The aim here is a mean nearest-neighbour distance of 2.6607 Å for ZnTe (P6_3mc), to within 0.0010 Å, by adjusting the biaxial strain in the (0001) plane. Each trial is a calculation with PET-OMat-S in UPET. Only the following settings can be computed: -1, 0, +1 and +2 %.

A first calculation at 0 % yields 2.6759 Å. The value so far is too high. Since stretching a crystal usually moves its atoms apart, the next setting to try is -1 %, on the side this points to. It gives 2.6613 Å. The target of 2.6607 Å has now been reached closely enough, and the search finishes after two runs.